## A search among crystals that contain zinc for a target formation energy

The aim is to identify which of 12 crystals that contain zinc has a formation energy of -1.366 eV/atom, to within 0.060 eV/atom. The formation energy is calculated with PBEsol in SIESTA, one candidate at a time.

For each candidate, the volume per atom has been determined in previous calculations, as summarised in the table below.

| candidate | volume per atom (Å³) |
|---|---|
| KZn2 (cubic Laves) | 22.406 |
| Zn6Cd2Se3S5 (P3m1) | 22.055 |
| MgZn2CdO4 (Pm) | 12.861 |
| Mg5ZnHg2Se4S4 (Imm2) | 24.902 |
| ZnCdHg2Te4 (Pmm2) | 33.589 |
| ZnTe (P6_422) | 25.990 |
| Zn3PbS4 (Pm-3m) | 18.813 |
| Zn5CuO6 (P3m1) | 11.695 |
| ZnHg3Te2S2 (P3m1) | 28.604 |
| ZnGeO3 (R3c) | 9.767 |
| Zn4Hg2Te4SeS (C2) | 28.122 |
| Zn2TeSe (R3m) | 25.827 |

The choice of candidates draws on earlier results for crystals that contain zinc, which indicate that a larger volume per atom mostly goes together with a higher formation energy.

The search begins with ZnTe, for which the calculation gives -0.185 eV/atom. To lower the result, a candidate with a smaller volume per atom is selected, namely Zn5CuO6 (11.695 Å³). It yields -1.364 eV/atom. As this value is within the tolerance of the target, the search is concluded, and this crystal is the one sought.